The objective was a minimum direct gap of 2.898 eV (tolerance 0.005 eV) for NaNbO3 (Amm2), adjusted through the strain along [010] under uniaxial stress. Runs were done in Quantum ESPRESSO with PBEsol. No runs could be made outside the settings -3, -2, -1 and 0 %.

The first run, at 0 %, gave 2.959 eV. The initial setting was at one end of the range, and the result was too high. All remaining candidates lay on one side of it. The next run used -2 % and gave 2.897 eV.

The tolerance was met, and the search ended here. An interpolation between the runs put exactly 2.898 eV at approximately -1.97 %.